To find the strain along [010] under uniaxial stress that brings the volume per atom of W2MoSi4Ge2 (Cm) to 13.716 Å³ within 0.020 Å³, a series of PBEsol calculations was run in the unnamed code. Calculations are, however, available only at -4.5, -3, -1.5 and 0 %, so the answer must be drawn from these settings alone.

A first calculation at 0 % produces 13.838 Å³.
-3 % is the setting taken next. The reasoning is straightforward: the value is at present too high, and stretching a crystal usually gives it more volume. At -3 % the calculation gives 13.603 Å³.
A straight line through the last two runs reaches the target at about -1.6 %. The nearest available setting is -1.5 %, which gives 13.718 Å³.
This agrees with the target of 13.716 Å³ to within the tolerance, and the search ends after three runs.